For PtS2 (CdI2 type), we look for the biaxial strain in the (10-10) plane at which the minimum direct gap comes to 1.64 eV, within 0.01 eV. Each run is a calculation with HSE06+D3 in VASP. Calculations are available only at the following settings: 0, +1, +2 and +3 %.

Our starting point is +1 %, which gives 1.67 eV. Too high, then. One result alone does not show the direction, so the next run is at +3 %. The result is 1.61 eV. If we draw a straight line through the last two results, it meets the target near +2.0 %. We run at +2 %, the closest setting available, and obtain 1.64 eV. This lies close enough to the target, and we stop here.